## LuYSe2F2 (R-3m): adjusting biaxial strain in the (0001) plane to reach a required band gap

We seek the biaxial strain in the (0001) plane for which the calculated band gap of LuYSe2F2 (R-3m) equals 1.955 eV within 0.020 eV. All runs use PBE in the unnamed code. The admissible settings are -1.6, -0.8, 0, +0.8 and +1.6 %, and no values between them are computed.

A first calculation at -0.8 % gives 1.714 eV. The value is below the target. Since a single point gives no direction, a second run follows at 0 %. It gives 1.802 eV. The last two results, joined by a straight line, meet the target at about +1.39 %. At +1.6 %, the available setting closest to this, the result is 1.966 eV. This agrees with the target of 1.955 eV to within the tolerance, which ends the search after three runs.